### How a crystal with a target shear modulus is picked out from crystals that contain nitrogen

The question is which of 10 crystals that contain nitrogen has a shear modulus of 41.4 GPa, within 4.0 GPa. It is answered by calculating the shear modulus of the candidates one by one, with PET-OMAD-S in UPET 0.3.1.

The formation energy of each candidate is known from earlier calculations and is listed in the following table.

```
candidate,structure,formation energy (eV/atom)
Nb3V2CN4,Immm,-1.06
SiGePbN4,I2_12_12_1,-0.06
AlIn5As2N4,Cm,-0.07
AlGaPN,P222_1,-0.53
Zr3Hf3N4,C2/m,-1.63
ZrHf2N2,R-3m,-1.64
TaNb5C2N4,C2/m,-1.03
ZrHf2CN2,C2/m,-1.70
AlIn3SbN3,Pmm2,0.00
Mg2GeSnN4,Pc,-0.57
```

The choice of candidates can be guided by earlier results for crystals that contain nitrogen. In those, the shear modulus was mostly lower when the formation energy was higher.

1. The calculation is first made for AlGaPN, giving 63.5 GPa.
2. This result is too high, so a crystal with a higher formation energy is chosen next: SiGePbN4, whose formation energy is −0.06 eV/atom. It gives 60.9 GPa.
3. A higher formation energy should bring the value down, so AlIn3SbN3 is chosen, with 0.00 eV/atom. Its result is 37.4 GPa.

This result lies within the tolerance, and the search among the crystals is stopped here after three runs.